Runs with r2SCAN+D3(BJ) in VASP 6.6.1 search for the share of Se replaced by O that brings the electron affinity of Sn3Se4S2 (single layer) to 4.42 eV, within 0.04 eV. Runs are possible only at 0, 25, 50 and 100 %.

Starting at 50 % yields 4.59 eV.

The value exceeds the target. To find the direction, a second run is made at 0 %. Result: 5.17 eV.

Moving that way was a mistake. A run at 100 %, on the other side, yields 4.44 eV.

This lies within the tolerance. Done in three runs.